### Screening crystals that contain germanium by mean nearest-neighbour distance

We search 10 crystals that contain germanium for a mean nearest-neighbour distance of 2.998 Å, within 0.020 Å. Each candidate is calculated in turn with PBE in VASP.

The table below gives the known mean atomic mass for each candidate.

```
candidate      structure  mean atomic mass (u)
ZrTiSi3Ge             C2                 49.33
GePbBi2             P3m1                174.45
Ge2SnTe2S           P3m1                 91.87
Ti3Co2NiSi2Ge         Pm                 49.88
Si4GeSnC4           P3m1                 35.17
Si10GePb              Cm                 46.72
V2GeSn              P3m1                 73.31
Ge3SnTe2S2            Pm                 81.99
Si7Ge2Sn             R3m                 46.06
GeSn4Te4Se           R3m                113.68
```

The choice is guided by earlier results for crystals that contain germanium. In these, the mean nearest-neighbour distance is mostly larger where the mean atomic mass is higher. A first calculation on Si7Ge2Sn gives 2.397 Å. To bring the value up, a crystal with a higher mean atomic mass is chosen. This is GeSn4Te4Se (113.68 u), which gives 3.005 Å. This crystal matches the target. No further candidates are needed.